Selecting a crystal by formation energy from crystals that contain niobium

Which of 16 crystals that contain niobium has a formation energy of -3.0930 eV/atom, within 0.1000 eV/atom? The formation energy is calculated with MACE-MPA-0 in MACE, one candidate at a time. Earlier calculations give the mean nearest-neighbour distance of each candidate:

| candidate | structure | mean nearest-neighbour distance (Å) |
|---|---|---|
| Ta4Nb2CN2 | P1 | 2.1676 |
| TaNb2CN2 | P-3m1 | 2.1934 |
| Na2TaNbO6 | Pm | 2.0498 |
| Ta3Nb3Ga4 | Amm2 | 2.5751 |
| NbSi2 | P6/mmm | 2.5808 |
| HfNb4N5 | I4/mmm | 2.2160 |
| Ti3Nb2Cr3N8 | Pm | 2.0758 |
| LaNbO4 | P-4m2 | 2.2069 |
| Nb2AsP | Cc | 2.5488 |
| Nb2Se5 | I4/mmm | 2.4688 |
| ScNbO4 | C2/c | 1.9548 |
| ZrTaNb2N4 | P3m1 | 2.2187 |
| Nb3Co8 | C2/m | 2.5541 |
| CsCaHfNbO6 | F-43m | 2.2209 |
| TiNbMo2N4 | P3m1 | 2.1540 |
| Ca4TaNbAl2O12 | I4/mmm | 2.0538 |

The search is guided by a trend seen in earlier results for crystals that contain niobium: where the mean nearest-neighbour distance is larger, the formation energy is mostly higher as well.

First comes Ti3Nb2Cr3N8. Its formation energy is -1.0508 eV/atom. This is too high, so the next candidate has a smaller mean nearest-neighbour distance: ScNbO4, at 1.9548 Å. It gives -3.1403 eV/atom. This crystal meets the target of -3.0930 eV/atom within the tolerance and is the one that was looked for.